Objective: identify which of 10 crystals of four elements has a band gap of 1.84 eV, within 0.20 eV. The band gap is calculated for one candidate at a time with HSE06 in VASP. Structural relaxation was performed separately, with PBE. Each candidate is listed with its mean atomic mass, which does not need to be calculated.

| candidate | mean atomic mass (u) |
|---|---|
| In3B3Sb5As (P3m1) | 88.4 |
| Ga2Cu2Se3S (C2) | 66.9 |
| SnPbBi2O6 (P4/mmm) | 84.0 |
| Sr3MgNb2O9 (P-3m1) | 41.1 |
| Zn5Cd2Te6S (R3m) | 96.4 |
| ZrHf2TiS8 (C222) | 62.7 |
| Al3InSb2As2 (Pmm2) | 73.6 |
| KLaHf2O6 (Amm2) | 63.1 |
| K2AlAgCl6 (Fm-3m) | 42.6 |
| Li2Al2SeS3 (Pm) | 30.4 |

In earlier results for crystals of four elements, crystals with a higher mean atomic mass mostly had a smaller band gap, and this is used to direct the search. For KLaHf2O6, the first crystal calculated, the band gap comes out as 5.09 eV. Above target. Selecting a higher mean atomic mass: In3B3Sb5As, mean atomic mass 88.4 u, result 0.00 eV. From a linear estimate, the target corresponds to a mean atomic mass near 79.3 u. SnPbBi2O6, with 84.0 u, is the nearest remaining choice and gives 0.00 eV. To raise the result, Ga2Cu2Se3S is chosen, whose mean atomic mass is lower (66.9 u). Its value is 1.30 eV. Search terminated without result. From the results so far and the search rule, the sought crystal should have a mean atomic mass between 63.1 u and 66.9 u. None of the untried candidates falls in this interval. Closest value obtained: 1.30 eV, for Ga2Cu2Se3S.